The task is to find the biaxial strain in the (001) plane at which WMo2 (C2/m) has a volume per atom of 15.67 Å³, within 0.03 Å³. Each trial is a PBEsol calculation in VASP. It should be borne in mind that the computations are limited to -2, -1, 0, +1 and +2 %.

The opening run is made at 0 %, and it returns 15.48 Å³. Our value is too low at this stage. Since stretching a crystal usually gives it more volume, the next setting to try is +1 %, and it gives 15.65 Å³. That result is close enough to the target of 15.67 Å³, and the search ends after two runs.